We want the pressure at which LiNbO3 (R-3c) has a lattice parameter a of 5.167 Å. A deviation of up to 0.009 Å is acceptable. The calculations use PBE in Quantum ESPRESSO 7.5. Runs are possible only at the settings 0, 5, 10 and 20 GPa.

A first calculation at 20 GPa yields 5.051 Å. The value so far is too low. We know that pressure usually shortens the lattice parameters. This tells us which side to search. The next setting is 5 GPa, and it gives 5.168 Å. This lies within the tolerance, so we are done.